Screening crystals that contain rhodium for a chosen mean nearest-neighbour distance

Which of 14 crystals that contain rhodium reaches a mean nearest-neighbour distance of 2.07 Å, within 0.01 Å? Each candidate is calculated in turn with PET-OMat-S in UPET 0.3.1.

The candidates and their known mean atomic mass are these:

| candidate | structure | mean atomic mass (u) |
|---|---|---|
| NiAgRh2 | I4/mmm | 93.1 |
| AuRhPb4 | I422 | 188.1 |
| Al2PtRh | P4/mmm | 88.0 |
| MnNiRhSi | F-43m | 61.2 |
| ScRh | CsCl type | 73.9 |
| RhTe2 | Pnnm | 119.4 |
| MnFeRh2 | Heusler | 79.2 |
| Al2CuRh | P4/mmm | 55.1 |
| Ta2Al5Rh | P4/mmm | 75.0 |
| RhSn | P6/mmm | 110.8 |
| Rh3O4 | Fd-3m | 53.2 |
| Rh3W | P6_3/mmc | 123.1 |
| Cu7Rh | Fm-3m | 68.5 |
| TiMnRh2 | Heusler | 77.2 |

In crystals that contain rhodium, as earlier results show, the mean nearest-neighbour distance mostly rises with the mean atomic mass, being larger where the mean atomic mass is higher, and the choice follows this.

First, Ta2Al5Rh is calculated, giving 2.72 Å. Since the result is too high, Rh3O4 is taken next, with its lower mean atomic mass of 53.2 u. It gives 2.07 Å. This is the crystal in question, and no further candidates need be examined.